## Films that contain silicon screened for a given density of states near the Fermi level

Calculations with PBEsol in GPAW 26.7.0 were run one candidate at a time to find which of 12 films that contain silicon had a density of states near the Fermi level of 0.32 states/eV per atom, within 0.02 states/eV per atom. The table below gives the mean nearest-neighbour distance for each candidate, taken from calculations made earlier.

```
candidate	crystal structure	film	mean nearest-neighbour distance (Å)
YAlSi(100)	Cmcm	4.0 Å	2.65
Rh3Si2(0001)	P-3m1	5.0 Å	2.39
Si2C(001)	Fd-3m	10.1 Å	2.01
NbWSi3Ge(010)	Amm2	4.6 Å	2.53
ZrPtSi2(010)	Pmc2_1	13.8 Å	2.54
ScSi(001)	Cmcm	12.7 Å	2.57
SiGeC(010)	Imm2	6.8 Å	2.00
CrCo2Si(110)	Heusler	7.9 Å	2.33
LaCu2Si2(100)	I4/mmm	4.1 Å	2.47
AlW2MoSi5(100)	–	12 Å, Al at the surface	2.54
Si3Ge2C(100)	I-4m2	5.4 Å	2.17
Hf3Si2(100)	P4/mbm	14.0 Å	2.60
```

We used a trend seen in earlier results for films that contain silicon: a larger mean nearest-neighbour distance mostly went with a higher density of states near the Fermi level.

1. YAlSi(100) was taken first, and its density of states near the Fermi level came out at 0.49 states/eV per atom.
2. That was too high, so a crystal with a smaller mean nearest-neighbour distance came next: LaCu2Si2(100), whose mean nearest-neighbour distance was 2.47 Å. It gave 0.43 states/eV per atom.
3. A straight line through the last two results put the target at a mean nearest-neighbour distance of about 2.14 Å. Of the candidates left, Si3Ge2C(100) came nearest, at 2.17 Å, and it gave 0.42 states/eV per atom.
4. Since the value was too high, the next candidate had a smaller mean nearest-neighbour distance. This was Si2C(001), with a mean nearest-neighbour distance of 2.01 Å, and it gave 0.36 states/eV per atom.
5. The result was above the target, and we moved to a smaller mean nearest-neighbour distance with SiGeC(010) (2.00 Å), which gave 0.17 states/eV per atom.

The search was closed after five runs without a result. Judging by the computed values and the rule used to choose candidates, the wanted mean nearest-neighbour distance lay between 2.00 Å and 2.01 Å. None of the untried candidates had a mean nearest-neighbour distance in that interval. Si2C(001)'s value of 0.36 states/eV per atom was the closest one reached.